Target: a band gap of 2.12 eV within 0.07 eV, among 10 crystals that contain lead. Each candidate was calculated individually with PBEsol using VASP. For all candidates, the mean atomic mass is already known and is given in the following table.

| candidate | mean atomic mass (u) |
|---|---|
| HgPbTeS (Pmm2) | 141.9 |
| BaSrHfPbO6 (Pmmm) | 70.7 |
| GeSnPb3C3 (R3m) | 106.1 |
| Cd4Pb2SeS5 (P3m1) | 91.9 |
| Ge2Pb3S5 (R-3m) | 92.7 |
| Sn2Pb (P2) | 148.2 |
| SnPb3O6 (R-3) | 83.6 |
| Si3Ge2PbC2 (Amm2) | 57.6 |
| BaTi2PbO6 (Pmc2_1) | 53.6 |
| Pb5SeS4 (I-4m2) | 124.3 |

Earlier results for crystals that contain lead show that those with a higher mean atomic mass mostly have a smaller band gap. This trend guided the choice of candidates.

The calculation for Ge2Pb3S5, taken first, yields 0.00 eV.

The result is too low. The next candidate, BaTi2PbO6, has a lower mean atomic mass (53.6 u) and gives 2.11 eV.

This crystal meets the criterion, and the search stops here.